### Step by step: setting the density of states near the Fermi level of In2Ni4CuAg (Pm) with the share of Ni replaced by Pd

Our goal is a density of states near the Fermi level of 0.385 states/eV per atom for In2Ni4CuAg (Pm), within 0.020 states/eV per atom, and the setting we can change is the share of Ni replaced by Pd. We find it by running r2SCAN calculations in the unnamed plane-wave code. Only the following settings are open to us for calculations: 0, 37.5, 62.5, 75 and 100 %. Any answer must come from one of these.

We begin at 62.5 %. This first run gives 0.466 states/eV per atom.
We are too high so far. A single run does not show which way to go, so a second run at 0 % is needed. It gives 0.588 states/eV per atom.
The last step went the wrong way, so the next run is at 75 %, on the other side. It gives 0.426 states/eV per atom.
If we draw a straight line through the last two results, it meets the target at roughly 94 %. We take the closest available setting, 100 %, and get 0.318 states/eV per atom.
The search stops here with no match. A straight line between the results for 75 % and 100 % reaches 0.385 states/eV per atom at about 84 %, but those two neighbouring settings are the nearest we can use, and neither result is within the tolerance. The closer one is 75 %, at 0.426 states/eV per atom.